Searching among crystals that contain sodium for a chosen band gap on the k-point mesh

Among 10 crystals that contain sodium, we look for one with a band gap on the k-point mesh of 2.79 eV, within 0.09 eV. The band gap on the k-point mesh is calculated for one candidate at a time with PBE+U in VASP. A gap below 0.1 eV counts as zero.

Previous calculations have established the formation energy of every candidate. These values are collected in the following table.

| candidate | structure | formation energy (eV/atom) |
|---|---|---|
| NaVMnF6 | P4_2nm | -3.127 |
| KNaMnF4 | P4/mmm | -2.933 |
| NaLiCrF5 | P-1 | -3.127 |
| NaMnBe3F9 | P-6c2 | -3.372 |
| Na2VO3 | Pnma | -2.274 |
| Na3Li2CrO4 | Pmn2_1 | -1.831 |
| NaNiNO4 | Pnma | -1.171 |
| Na3VCuO4 | Cmcm | -1.645 |
| Na2MnSnO4 | Pmn2_1 | -1.960 |
| RbNa7Co2O6 | C2/m | -1.485 |

For crystals that contain sodium, earlier results suggest a useful rule: where the formation energy is higher, the band gap on the k-point mesh is mostly smaller. This helps decide which candidate to try.

We start with NaMnBe3F9. Its band gap on the k-point mesh is 4.95 eV.

To bring the value down toward the target, we take Na2MnSnO4, with a higher formation energy of -1.960 eV/atom. Its result is 1.08 eV.

The result is below the target. Turning to a crystal with a lower formation energy, we pick KNaMnF4 (-2.933 eV/atom) and get 2.75 eV.

The value now falls within the accepted range around the target, so this is the crystal the search was after.